Screening crystals that contain selenium for a target effective hole mass

This search covers 11 crystals that contain selenium. The aim is an effective hole mass of 0.180 mₑ, with a tolerance of 0.030 mₑ, and the effective hole mass is computed with r2SCAN in VASP 6.6.1 for one candidate at a time. The crystal structures were relaxed beforehand with r2SCAN+rVV10, a different method from the one used for these values.

Earlier calculations already give the band gap for every candidate. These values are collected here.

```
candidate   structure  band gap (eV)
Ge2Sn2Se3S         Pm           0.73
W2TeSe2S           Pm           0.91
Ge3PbSe4           Pm           0.94
Ge5Sn3Se8          P1           0.98
As2Te2Se         R-3m           0.60
W4Te3Se4S          Pm           1.00
Ge2Sb2Se5       P-3m1           0.34
Ge3Te2Se         P3m1           0.58
MoTeSe         P6_3mc           0.82
W4TeSe4S3          Pm           1.05
GeSnSe2        Pmn2_1           0.79
```

For crystals that contain selenium, previous results suggest that the band gap and the effective hole mass tend to rise together: a larger band gap mostly means a larger effective hole mass. The search makes use of this.

For the first candidate, Ge5Sn3Se8, the result is 0.399 mₑ.

The target lies lower, so we went to a crystal with a smaller band gap: MoTeSe, at 0.82 eV, which gives 1.090 mₑ.

The result for MoTeSe moved away from the target, against the rule of thumb, so the band gap is not all that counts. Since the value is too high, we picked Ge2Sb2Se5, which has a smaller band gap of 0.34 eV. The result is 0.190 mₑ.

This crystal meets the target within the tolerance, so no further candidates were needed after three runs.